## The band gap across crystals that contain indium and the search for a target value

We have 8 crystals that contain indium. We want one with a band gap of 1.083 eV, give or take 0.040 eV. Each candidate is calculated in turn with LDA in SIESTA 5.4.2.

Earlier calculations give the volume per atom of each candidate. The table lists these values.

| candidate | structure | volume per atom (Å³) |
|---|---|---|
| ScInSi2O7 | C2 | 11.450 |
| InBi | P4/nmm | 29.047 |
| GaIn2Sb2As | Imm2 | 29.965 |
| YSc2InN4 | P4/mmm | 12.168 |
| AlIn2Sb2P | I-4m2 | 29.120 |
| AlInCu2O4 | C2/m | 11.433 |
| GaIn6Sb7 | R3 | 33.102 |
| Li5In4 | P-3m1 | 18.023 |

We know something from earlier results. In crystals that contain indium, the band gap is mostly smaller when the volume per atom is larger. The search uses this.

1. Starting with Li5In4, we obtain 0.000 eV.
2. Below the target, so we move to a smaller volume per atom. AlInCu2O4 (11.433 Å³) yields 1.086 eV.

The target was 1.083 eV. This crystal meets it, so the search stops here.